### Matching a target change in volume per atom among point defects in crystals that contain molybdenum

This search uses PBE+D3(BJ) in GPAW to calculate the change in volume per atom of 10 point defects in crystals that contain molybdenum, one at a time, until one comes to 1.645 % within 0.100 %. Each candidate's distance to the site's neighbours is available from earlier work, summarised here:

| candidate | crystal structure | defect | mean distance to neighbours (Å) |
|---|---|---|---|
| WMo3TeSe7 | Cm | As-doped, cell of 24 atoms | 2.530 |
| WMoSe2S2 | P3m1 | Bi-doped, +1.5% biaxial strain in the (0001) plane, cell of 24 atoms | 2.863 |
| MoSe2 | P6_3/mmc | I-doped, cell of 24 atoms | 2.764 |
| Mo4Se7S | P3m1 | 25% Nb | 2.569 |
| W3MoSe8 | P-6m2 | I-doped, cell of 36 atoms | 2.774 |
| Mo2Se3S | P3m1 | Cl-doped, cell of 24 atoms | 2.505 |
| NbMoSeS3 | P3m1 | 5.56% Cl | 2.487 |
| MoTeS | P6_3mc | Sb-doped, cell of 24 atoms | 2.815 |
| TaW2MoS8 | Pmm2 | Ga-doped, cell of 24 atoms | 2.477 |
| Mo4TeS7 | Pm | 12.5% Re | 2.494 |

The choice is guided by a trend seen earlier for point defects in crystals that contain molybdenum: those with a larger distance to the site's neighbours tend to have a larger change in volume per atom.

For the first candidate, Sb-doped MoTeS, the calculated change in volume per atom is 3.513 %. Above target. Next is Mo4Se7S with 25% Nb, chosen for its smaller distance to the site's neighbours (2.569 Å), and it gives 1.601 %. That is a match, which ends the search after two runs.